### A wanted net spin moment per atom among crystals of four elements

Which of 9 crystals of four elements has a net spin moment per atom of 0.25 μB, within 0.04 μB? The net spin moment per atom is calculated with LDA in Quantum ESPRESSO, one candidate at a time. Before these calculations, the structures had been relaxed with PBE.

The table below collects the density of states near the Fermi level for every candidate, as found in earlier calculations.

| candidate | structure | DOS within 0.2 eV of the Fermi level (states/eV per atom) |
|---|---|---|
| SrRu2PbO6 | I-42m | 0.7 |
| Fe3Co3AsP2 | Pm | 0.8 |
| TiNbPb2O6 | P4/mmm | 0.3 |
| AlFePN | P3m1 | 0.8 |
| NiPt2RuSi4 | Pm | 0.4 |
| HfTi2Cr2N5 | R3m | 0.4 |
| BaSrRu2O6 | Imm2 | 0.7 |
| Ba3NiP2O | P4/mmm | 0.6 |
| MnCoPtRu | P4mm | 1.2 |

For crystals of four elements, earlier results suggest that density of states near the Fermi level and net spin moment per atom rise together: a higher density of states near the Fermi level usually means a larger net spin moment per atom. This is how the candidates are chosen. Candidate 1 is MnCoPtRu. The calculation gives 1.11 μB. Too high, so a lower density of states near the Fermi level is wanted next. Ba3NiP2O, with 0.6 states/eV per atom, gives 0.00 μB. The result is too low. We move to a crystal with a higher density of states near the Fermi level, Fe3Co3AsP2 (0.8 states/eV per atom), which gives 0.69 μB. That is above the target, so the next candidate has a lower density of states near the Fermi level: SrRu2PbO6, at 0.7 states/eV per atom. It gives 0.24 μB. So this crystal meets the target 0.25 μB, and no further candidates need to be checked.